The task is to find the strain along [001] under uniaxial stress at which CoSi (P2_13) has a minimum optical phonon frequency of 184.25 cm⁻¹. A result within 0.50 cm⁻¹ counts. We use PBE in VASP 6.6.1. We can only run the calculation at a fixed set of settings. These are -1, 0, +1 and +2 %.

We start at 0 %. The result is 187.97 cm⁻¹. We are too high, and one point says nothing about the slope. Next we run at +1 %, and get 184.32 cm⁻¹. That meets the tolerance. No further runs are needed.